### Using share of Ti replaced by Nb to steer TiC (rock salt) toward a chosen bulk modulus

This search concerns TiC (rock salt): which share of Ti replaced by Nb gives a bulk modulus of 333 GPa, within 3 GPa? Each run is a MACE-MPA-0 calculation in MACE 0.3.16. The settings available for the runs are 0, 25, 50, 75 and 100 %, and no others.

Run one is at 75 %. It gives 312 GPa. That is too low. One run does not show which way to go, so a second run follows at 25 %. It gives 284 GPa. This moved away from the target. We switch to the other side and run at 100 %, which gives 335 GPa. This meets the target of 333 GPa within the tolerance. The search is complete. If exactly 333 GPa were needed, interpolation between the runs points to about 97.8 %.